## Finding the strain along [001] under uniaxial stress that gives Y2Si2O7 (C2/m) a chosen volume per atom

For Y2Si2O7 (C2/m), we look for the strain along [001] under uniaxial stress at which the volume per atom comes to 13.08 Å³, within 0.01 Å³. Each run is a calculation with r2SCAN in VASP. Calculations are available only at the following settings: 0, +1, +2 and +3 %.

The first run, at 0 %, gives 13.04 Å³. The value so far is too low. Since stretching a crystal usually gives it more volume, the next setting should lie on the side this indicates, so we try +1 %. It gives 13.08 Å³. The result lies within the tolerance, so no further runs are needed.